## Matching a desired maximum zone-centre phonon frequency without LO shift across crystals of space group Pa-3

To find which of 12 crystals of space group Pa-3 reaches a maximum zone-centre phonon frequency without LO shift of 881.7 cm⁻¹ within 30.0 cm⁻¹, the candidates are calculated one after another with the unnamed plane-wave code at the PBEsol level. Previous calculations have established the mean nearest-neighbour distance for each candidate, and the table that follows gathers these results.

```
candidate	mean nearest-neighbour distance (Å)
TiS2	2.4335
InP	2.5274
RuSe2	2.4600
InN	2.1298
InSb	2.8253
ZnO2	1.6829
GeN2	1.6300
PtAs2	2.4475
InAs	2.6220
SiO2	1.8194
PdTe2	2.7163
RuTe2	2.6379
```

Among crystals of space group Pa-3, earlier results indicate that a larger mean nearest-neighbour distance mostly goes together with a lower maximum zone-centre phonon frequency without LO shift, which served as a guide in selecting the next candidate. The first calculation, for InN, returns 548.2 cm⁻¹. Since the target is undershot, the next candidate is GeN2, whose mean nearest-neighbour distance is smaller at 1.6300 Å, and it returns 994.1 cm⁻¹. Drawing a straight line through the two most recent results places the target at a mean nearest-neighbour distance of roughly 1.7560 Å, which leads to SiO2 (1.8194 Å) and a result of 805.6 cm⁻¹. A straight line through the last two results puts the target at a mean nearest-neighbour distance of about 1.7429 Å. Of the remaining candidates, ZnO2 comes nearest with 1.6829 Å, and it gives 868.6 cm⁻¹. The crystal thus satisfies the requirement, and the search concluded after four runs.